## Searching among films that contain hydrogen for a wanted ionisation energy

Which of 9 films that contain hydrogen has an ionisation energy of 4.955 eV, within 0.100 eV? To find out, I calculated the ionisation energy for one candidate at a time. I used HSE06@PBE in GPAW. These calculations start from structures that had already been relaxed with r2SCAN.

The next table shows one value per candidate. It is the band gap, taken from earlier calculations.

| candidate | crystal structure | film | band gap (eV) |
|---|---|---|---|
| SrHBr(100) | P4/nmm | 10.5 Å | 4.68 |
| Li4PH(001) | I4_1/a | 12.1 Å | 2.06 |
| AgHF2(11-20) | R-3m | 7.4 Å | 3.95 |
| LaHS(100) | P4/nmm | 16.3 Å | 1.42 |
| PbHBrO(100) | Pnma | 7.3 Å | 3.88 |
| Si2Ge2H(0001) | – | 13 Å, H-capped, H at the surface | 1.29 |
| Li4HN(110) | I4_1/a | 5.1 Å | 2.64 |
| Li2HCl(11-20) | R-3m | 8.3 Å | 4.58 |
| CdHClO(11-20) | P6_3mc | 3.7 Å | 5.05 |

Among films that contain hydrogen, a larger band gap mostly goes with a higher ionisation energy. This is known from earlier results. It helps us choose the next candidate.

The first crystal to be calculated is PbHBrO(100). It gives 7.242 eV. Since the value is too high, the search moves to a smaller band gap. The next candidate is Li4PH(001), with 2.06 eV. It gives 3.834 eV. Following a linear estimate, the target should lie at a band gap of about 2.66 eV. No remaining crystal is closer to this than Li4HN(110), at 2.64 eV. Its result is 4.142 eV. After three runs, no matching crystal was found. The search rule and the earlier results set the expected band gap between 2.64 eV and 3.88 eV. However, no untried candidate has a band gap in this interval. The nearest result belongs to Li4HN(110), with a value of 4.142 eV.